# The biaxial strain in the (001) plane required for a target volume per atom in In4Ni6AuPd (Pmm2)

At which biaxial strain in the (001) plane does In4Ni6AuPd (Pmm2) attain a volume per atom of 17.125 Å³, to within 0.020 Å³? This was determined from PBE calculations performed with the unnamed plane-wave code. Calculations are available only at the following settings: -0.8, 0, +0.8 and +1.6 %.

The first run, at 0 %, gives 16.979 Å³. Because stretching a crystal usually gives it more volume, a value that is too low indicates on which side the target lies. The next run was therefore made at +1.6 % and yielded 17.281 Å³.

Drawing a straight line through the two most recent runs gives an estimate of about +0.77 %. The nearest setting available is +0.8 %, which yields 17.128 Å³. This lies within the tolerance of the target value, and the search therefore stops here.

The calculations described above are listed in the following table in the order in which they were performed.

```
strain (%)  volume per atom (Å³)
0                         16.979
1.6                       17.281
0.8                       17.128
```